Our task is to locate the biaxial strain in the (0001) plane that brings the band gap of SnC (wurtzite) to 2.190 eV, within 0.009 eV, by means of PBE0@PBE calculations in GPAW 26.7.0. All structures entered the calculations in the form obtained from an earlier relaxation with PBE. The search is restricted to the settings at which runs can be performed, namely -0.75, 0, +0.75 and +1.5 %.

A first calculation at 0 % gives a value of 2.154 eV. Because the value is too low and its dependence on the setting is not yet known, a second run follows at +0.75 %. It gives 2.096 eV. Drawing a straight line through the two most recent points, we expect the target at roughly -0.47 %. The closest setting we can use is -0.75 %. It gives 2.196 eV. This lies within the tolerance of the target, and the search ends here after three runs.